# Matching a desired Drude plasma energy within a set of crystals of space group Cmmm

We want to find, among 12 crystals of space group Cmmm, one whose Drude plasma energy is 7.44 eV to within 0.10 eV. Each candidate is calculated in turn with PBEsol in VASP.

We begin from the volume per atom of each candidate, known from earlier calculations and shown in the table below.

```
candidate  volume per atom (Å³)
TiMo3                      15.4
ZrTi2N                     14.7
AlMo                       14.9
Co2WMo                     12.6
ZnAu3                      16.4
AgMo3                      15.6
V5Sn                       14.1
Co2NiPt                    11.8
TaNbMo4                    16.0
V5Al                       13.3
Ta5Mo                      17.2
TiCo2Mo                    12.5
```

Earlier results for crystals of space group Cmmm show that those with a larger volume per atom mostly have a higher Drude plasma energy. This guides the choice of the next candidate. The first candidate is TaNbMo4, and its Drude plasma energy comes out as 7.12 eV. Since the result is too low, we move to ZnAu3, whose volume per atom of 16.4 Å³ is larger. Its result is 7.50 eV. This crystal is the one we were looking for, found after two runs.